For CaO (rock salt) we are looking for the share of Ca replaced by Mg that gives a mean nearest-neighbour distance of 2.1654 Å, with a tolerance of 0.0200 Å. The calculations use PET-OMAD-S in UPET 0.3.1. The list of possible settings is short: 0, 25, 50, 75 and 100 %. Nothing outside that list can be run.

The first run is at 100 %, and it gives 2.1092 Å.

Since the first run sat at one end of the range and its value was already too low, there is only one direction left to go. So we move to 75 %, which gives 2.1993 Å. The settings 75 % and 100 % are next to each other, and the target of 2.1654 Å falls between their results. Neither is close enough. The better of the two is 75 %, giving 2.1993 Å. If we join the two results with a straight line, it reaches the target at about 84 %.